Using PET-MAD-S 1.6 in UPET, we work through 12 crystals with the rock-salt structure, one at a time, in search of a Young's modulus of 202.70 GPa within 6.00 GPa.

For each candidate, the volume per atom is already known from earlier calculations:

```
candidate  volume per atom (Å³)
CaTe                     32.555
AlAs                     18.317
TlI                      43.606
CaSe                     26.246
NbN                      10.791
SnSb                     28.695
NaF                      12.147
LaS                      25.598
ZnO                       9.686
SnTe                     32.567
YS                       21.180
CaO                      13.811
```

Among crystals with the rock-salt structure, a larger volume per atom mostly goes with a lower Young's modulus, according to earlier results. The search uses this to pick the next candidate. Our first calculation, for CaTe, gives a Young's modulus of 65.25 GPa. The result is too low. A smaller volume per atom points to NbN, with 10.791 Å³, and the calculation gives 203.22 GPa. With this value within the tolerance, the search has found its crystal after two runs.